Target: a minimum direct gap of 4.73 eV for CdCl2 (R-3m), within 0.03 eV. Parameter: biaxial strain in the (0001) plane. Method: HSE06@PBE in GPAW. Structures were taken from a prior relaxation with PBE+D3(BJ). Calculations are available only at the following settings: -1.2, 0, +1.2 and +2.4 %.

The search starts at 0 %, with a result of 4.96 eV.

The result exceeds the target. A second run at +2.4 %, needed to establish the direction, yields 4.67 eV.

The target lies between the results at 0 % and +2.4 %, so the next run is at +1.2 %, between them. It gives 4.82 eV.

Settings +1.2 % and +2.4 % are adjacent among those available, and the target of 4.73 eV lies between their results. Neither result is within the tolerance. The closest is that of +2.4 %, at 4.67 eV. Linear interpolation between the two results reaches 4.73 eV at about +1.9 %.